## Searching among crystals that contain zinc for a chosen Young's modulus

In this example we have 11 crystals that contain zinc and want to find one whose Young's modulus is 68 GPa, within 2 GPa. The Young's modulus is calculated for one candidate at a time, using PBE in the unnamed code.

Before we start, it helps to look at what earlier calculations tell us. The following table gives the mean nearest-neighbour distance for each candidate.

| candidate | structure | mean nearest-neighbour distance (Å) |
|---|---|---|
| ZnPtF6 | R-3 | 1.978 |
| Zn2Cd4TeS5 | P3m1 | 2.487 |
| Zn6TeSe5 | P3m1 | 2.498 |
| ZnCdP4 | F222 | 2.325 |
| Mg3ZnO4 | P-43m | 1.993 |
| ZnCd3Se4 | P-43m | 2.570 |
| ZnHg2Te3 | C2 | 2.707 |
| ZnCd3Se4 | Pmm2 | 2.584 |
| MgZnSeS | P3m1 | 2.454 |
| Zn3CdSeS3 | Amm2 | 2.413 |
| Na2Zn | I4/mcm | 3.050 |

We can let earlier results guide the search. Among crystals that contain zinc, those with a larger mean nearest-neighbour distance have mostly shown a lower Young's modulus.

For Zn2Cd4TeS5, the first candidate, the result is 52 GPa.

Since the result is too low, the next candidate should have a smaller mean nearest-neighbour distance. ZnCdP4, at 2.325 Å, gives 77 GPa.

A linear estimate from the last two results gives a mean nearest-neighbour distance of about 2.383 Å. The closest remaining candidate is Zn3CdSeS3, at 2.413 Å. The result is 68 GPa.

So this is the crystal we were looking for, with a result close enough to 68 GPa. The search took three runs.